**Finding the isotropic strain at which YN (rock salt) reaches a given pressure**

Calculations with r2SCAN in the unnamed plane-wave code are used to find an isotropic strain for YN (rock salt). At that setting, the pressure should equal -10.48 GPa within 0.50 GPa. The choice of setting is limited. A run can be made at +0.5, +1, +1.5, +2, +2.5 and +3 % only.

A first calculation at +1 % yields -4.76 GPa. The current value is too high. We recall that compressing the lattice raises the pressure. This points to +1.5 % as the next setting, and the calculation gives -6.90 GPa. Drawing a straight line through the last two points, we expect the target near +2.34 %. The run at +2.5 %, the nearest setting, gives -10.76 GPa. That value falls within the tolerance, and the search stops here.